### Selecting from crystals that contain tungsten by density

This record asks which of 13 crystals that contain tungsten has a density of 7.898 g/cm³, to within 0.300 g/cm³. The density is calculated for one candidate at a time with PBEsol in VASP.

Each candidate's mean atomic mass, known in advance, is as follows.

| candidate | structure | mean atomic mass (u) |
|---|---|---|
| Al3W | I4/mmm | 66 |
| Co5IrWMo | Amm2 | 96 |
| W2SiGeO8 | P-4m2 | 50 |
| WMoGe2 | P2_1 | 106 |
| CrWB2 | Amm2 | 64 |
| HfWSi4 | Cmmm | 79 |
| HfNi4W | C2/m | 100 |
| RuWO5 | Amm2 | 52 |
| NbW2CN2 | Amm2 | 83 |
| InW | CsCl type | 149 |
| Ta3VW2N6 | Pmm2 | 87 |
| Ta4WMoC2N4 | Cm | 90 |
| HfW4C5 | P-6m2 | 97 |

Earlier work on crystals that contain tungsten suggests that their mean atomic masses and densities mostly rise together, a higher mean atomic mass going with a higher density. That guided the selection here. First candidate: Ta3VW2N6, 14.292 g/cm³. As the result exceeds the target, the next candidate has a lower mean atomic mass. W2SiGeO8 (50 u) yields 3.285 g/cm³. On a linear estimate the target corresponds to a mean atomic mass of about 66 u. Among those left, Al3W lies closest with 66 u. Its result is 7.367 g/cm³. As the result falls short of the target, the next candidate has a higher mean atomic mass. HfWSi4 (79 u) yields 9.068 g/cm³. The search was closed at this point. Its rule, together with the values found so far, narrows the mean atomic mass of the crystal sought to between 66 u and 79 u. None of the candidates still untried lies within that range, and the closest result remains Al3W's, at 7.367 g/cm³.